Calculations with PET-OMAD-S in UPET 0.3.1 are used to find the pressure at which the linear thermal expansion coefficient at 300 K of MgGeO3 (R-3) equals 6.38 ×10⁻⁶/K within 0.08 ×10⁻⁶/K. The available settings are 0, 4, 8 and 12 GPa. No other setting can be run.

At 0 GPa, the first calculation gives 7.32 ×10⁻⁶/K.

The opening run, at the extreme setting, gave a value above the target. That leaves settings on a single side, and 8 GPa came next, with a result of 6.37 ×10⁻⁶/K.

This is within the tolerance. The search is complete after two runs.

An exact 6.38 ×10⁻⁶/K would lie at roughly 7.92 GPa, interpolating between the runs.